Here the search runs over 15 films with (010) faces, seeking a work function of 4.29 eV within 0.05 eV. We compute one candidate at a time, with LDA in the unnamed code. We already have the mean nearest-neighbour distance for each candidate from previous calculations:

```
candidate          crystal structure                    film  mean nearest-neighbour distance (Å)
NiAuSn8(010)                    C222                  11.4 Å                                 2.66
CsK4(010)                       C2/m                  11.0 Å                                 4.38
Ti2CoCu(010)                  P2_1/m                   7.5 Å                                 2.33
Al2CoCu(010)                    Cmmm                   9.8 Å                                 2.38
Ta10Bi2As3P5(010)                  –  8 Å, Bi at the surface                                 2.54
Ti3Nb3S2O10(010)                   –  10 Å, S at the surface                                 1.98
Si4Ge3C(010)                      Cm                   7.3 Å                                 2.11
Cu2SnS3(010)                      Cc                   5.6 Å                                 2.24
Hf2V2SO7(010)                      –  13 Å, S at the surface                                 1.97
FeCo2Pt(010)                    C2/m                   7.7 Å                                 2.40
Ta10Ge2As3P5(010)                  –  8 Å, Ge at the surface                                 2.50
Ti6C5N(010)                     C2/m                  13.5 Å                                 2.08
Ta2AsP(010)                     Imm2                   6.7 Å                                 2.48
TiVO4(010)                      Cmmm                   6.4 Å                                 1.82
Ta10Sb2As3P5(010)                  –  8 Å, Sb at the surface                                 2.53
```

The choice is guided by what earlier results show for films with (010) faces, namely that a larger mean nearest-neighbour distance mostly comes with a smaller work function.

For the first candidate, FeCo2Pt(010), the calculation gives 4.88 eV. The value exceeds the target, so we turn to a crystal with a larger mean nearest-neighbour distance. For NiAuSn8(010), at 2.66 Å, the result is 4.33 eV. The search is therefore over: this crystal meets the requirement.